Using r2SCAN in VASP 6.6.1, I search for the strain along [001] under uniaxial stress at which the volume per atom of TiAlCo2 (P4/mmm) equals 12.152 Å³, within 0.020 Å³. I can only run the calculation at the following settings: -4.5, -3, -1.5 and 0 %.

The first run, at 0 %, gives 12.273 Å³. My result is too high at this point. Since stretching a crystal usually gives it more volume, the next setting should be −1.5 %. It gives 12.191 Å³. The change was in the right direction, though not large enough. A run further on, at −3 %, yields 12.101 Å³. No setting meets the tolerance. The target of 12.152 Å³ lies between the results for −3 % and −1.5 %, which are neighbours, but neither is close enough. The closest is −1.5 %, with 12.191 Å³. A straight line between the two results reaches the target at about −2.2 %.